The target is a density of states near the Fermi level of 1.66 states/eV per atom, within 0.05 states/eV per atom. There are 11 films that contain nickel to choose from. Candidates are calculated one by one, using PBE in GPAW. We start from known values. Earlier calculations give the mean nearest-neighbour distance of all candidates, listed here.

```
candidate          crystal structure                     film  mean nearest-neighbour distance (Å)
NiRh2(001)                         –  12 Å, Ni at the surface                                 2.59
BaNiCuAs2(100)                 I-4m2                    6.3 Å                                 2.55
NiCu5(100)                      C2/m                   11.4 Å                                 2.51
AlNi(001)                      P2_13                   11.6 Å                                 2.42
ZrHfNiP(010)                  P2_1/m                    7.2 Å                                 2.45
Fe2CoNi(110)                  P4/mmm                    4.1 Å                                 2.39
MnNi3(111)                Cu3Au type                    6.2 Å                                 2.49
CoNiSi2As2(11-20)                R3m                    8.2 Å                                 2.34
NiPdTe4(010)                    C2/m                    8.0 Å                                 2.56
Ni2Ru5(110)                        –   9 Å, Ni at the surface                                 2.54
CoNiTe4(10-10)                 P-3m1                    6.6 Å                                 2.51
```

The choice is guided by earlier results. In films that contain nickel, the mean nearest-neighbour distance and the density of states near the Fermi level mostly rise together. A larger mean nearest-neighbour distance points to a higher density of states near the Fermi level.

The search begins with CoNiSi2As2(11-20). The density of states near the Fermi level is 0.42 states/eV per atom. This lies below the target. A larger mean nearest-neighbour distance should help. BaNiCuAs2(100) is taken next, with a mean nearest-neighbour distance of 2.55 Å. The result is 0.84 states/eV per atom. The result is below the target. A crystal with a larger mean nearest-neighbour distance is needed. NiRh2(001) has a mean nearest-neighbour distance of 2.59 Å, and it gives 1.65 states/eV per atom. The search ends here. This crystal is the one sought.